Task: find the biaxial strain in the (001) plane that gave NbNO (I4_1md) a minimum direct gap of 1.48 eV, to within 0.01 eV. The calculations were done with PBEsol in VASP. Calculations were limited to the settings -1.5, 0, +1.5 and +3 %.

The search started with a run at 0 %, which gave 1.42 eV.

As the first value was too low and its trend unknown, a second run was made at +3 %, which gave 1.29 eV.

From the last two runs, a linear estimate put the target at about −1.4 %. The nearest setting we could use was −1.5 %. It gave 1.48 eV.

The value was within the tolerance of the target, which ended the search.